# Search over biaxial strain in the (001) plane for a prescribed mean nearest-neighbour distance of HfTiSi2Ge2 (C2)

This section describes a search for the biaxial strain in the (001) plane at which the calculated mean nearest-neighbour distance of HfTiSi2Ge2 (C2) equals 2.623 Å within 0.001 Å. All runs used PBEsol as implemented in VASP. Runs are available at -1.2, 0, +1.2 and +2.4 % and at no other settings.

The first run, at 0 %, gives 2.617 Å. Given that stretching a crystal usually moves its atoms apart, and that the value found so far is too low, the search continues at +1.2 %. The result there is 2.620 Å. A straight line through the last two runs reaches the target at about +2.4 %. The nearest available setting is +2.4 %, which gives 2.623 Å. This meets the target within the tolerance, and the search is therefore complete.